Using the unnamed code with PBEsol, I searched for the pressure at which the density of P (black phosphorus) comes to 3.55 g/cm³, within 0.06 g/cm³. Calculations were possible at -2, -1, 0, 1.8, 4.2, 9, 18, 45 and 60 GPa, and at no other settings.

Starting at 0 GPa gives 3.24 g/cm³. The value so far is too low. Since pressure raises the density, the next run goes to 9 GPa, which gives 3.74 g/cm³. A straight line through the last two runs reaches the target at about 5.6 GPa. The nearest available setting is 4.2 GPa, which gives 3.52 g/cm³. Close enough to the target of 3.55 g/cm³. Done after three runs.